# Setting the mean nearest-neighbour distance of KNaTe (Pnma) through the choice of thickness of a film with (001) faces

At which thickness of a film with (001) faces does the mean nearest-neighbour distance of KNaTe (Pnma) reach 3.15 Å, within 0.01 Å? PET-OMat-S calculations in UPET 0.3.1 answer this. Runs can be done only at 4.7, 9.4, 14.1 and 18.8 Å.

We start at 9.4 Å and obtain 3.17 Å. The value is too high, and with only one run the direction is open, so a second run is made at 14.1 Å. Result: 3.21 Å. Since the step went the wrong way, 4.7 Å on the other side is next. It gives 3.15 Å. That meets the target 3.15 Å within the tolerance. Search complete after three runs.